**Tuning the mean nearest-neighbour distance of Hf4TeSe6S (P3m1) through the strain along [1-100] under uniaxial stress**

To find the strain along [1-100] under uniaxial stress at which Hf4TeSe6S (P3m1) attains a mean nearest-neighbour distance of 2.649 Å, within 0.001 Å, we performed a series of PBE+D3(BJ) calculations with VASP. Since runs are possible only at -3, -1.5, 0, +1.5 and +3 %, the answer is restricted to these values.

Starting at 0 %, we obtain 2.660 Å. It is known that stretching a crystal usually moves its atoms apart. As the current result was too high, this pointed to −3 % as the next setting, and the run there gave 2.639 Å. A straight line through the last two results reaches the target at about −1.6 %. The nearest available setting is −1.5 %, which gives 2.649 Å. This is close enough to the target of 2.649 Å to fall within the tolerance, which ended the search.